Task: find the pressure that brings the density of Ba2Au3Sb3O8 (R32) to 8.99 g/cm³ (tolerance 0.03 g/cm³). Method: PW91, program: SIESTA 5.4.2. The set of settings for which results can be obtained is limited to 0, 2.5, 5 and 7.5 GPa.

The search begins at 0 GPa, where the value is 8.48 g/cm³. The current result is too low. It is known that pressure raises the density. The search therefore moves to 2.5 GPa, which yields 8.67 g/cm³. A straight line through the last two runs reaches the target at about 6.7 GPa. The nearest available setting is 7.5 GPa, which gives 9.01 g/cm³. This meets the target: at 7.5 GPa, the value is 9.01 g/cm³. The search took three runs.